Among crystals that contain silicon, a crystal with the right minimum direct gap

Among 15 crystals that contain silicon, the search looks for one whose minimum direct gap comes to 5.2 eV, give or take 0.2 eV, calculating candidates one by one with r2SCAN in VASP.

Each candidate's volume per atom has been calculated before, and those values are collected below.

```json
[
  {"candidate": "Si5GeP8", "structure": "Cc", "volume per atom (Å³)": 20.7},
  {"candidate": "Si3As3N", "structure": "P6_3/m", "volume per atom (Å³)": 20.3},
  {"candidate": "SiO2", "structure": "Pa-3", "volume per atom (Å³)": 7.3},
  {"candidate": "ZrSiO4", "structure": "P321", "volume per atom (Å³)": 20.3},
  {"candidate": "Hf3Si6Ge3N16", "structure": "P1", "volume per atom (Å³)": 12.3},
  {"candidate": "Si7Ge", "structure": "Pmm2", "volume per atom (Å³)": 20.4},
  {"candidate": "GeSiC2", "structure": "P6_3mc", "volume per atom (Å³)": 11.2},
  {"candidate": "Zn2SiO4", "structure": "Cmmm", "volume per atom (Å³)": 9.6},
  {"candidate": "HfTiSi2O8", "structure": "Immm", "volume per atom (Å³)": 9.6},
  {"candidate": "Si7SnC8", "structure": "F-43m", "volume per atom (Å³)": 11.0},
  {"candidate": "Si3Ge2SnN8", "structure": "C2", "volume per atom (Å³)": 11.0},
  {"candidate": "Na2CdSiO4", "structure": "C222_1", "volume per atom (Å³)": 14.1},
  {"candidate": "Zr2HfSiO8", "structure": "C2/m", "volume per atom (Å³)": 11.4},
  {"candidate": "TaIrSi", "structure": "half-Heusler", "volume per atom (Å³)": 17.3},
  {"candidate": "Si2Ge3Sn", "structure": "Pmn2_1", "volume per atom (Å³)": 23.6}
]
```

Earlier results for crystals that contain silicon offer a useful guide: among them, a larger volume per atom mostly goes with a smaller minimum direct gap. That pattern shapes the choice of which candidate to try.

For Si2Ge3Sn, the first crystal tried, the result is 0.2 eV.

The result falls short, which calls for a crystal with a smaller volume per atom. The choice falls on SiO2, at 7.3 Å³, and the calculation gives 5.4 eV.

This result is close enough to the target of 5.2 eV, which makes this crystal the one sought.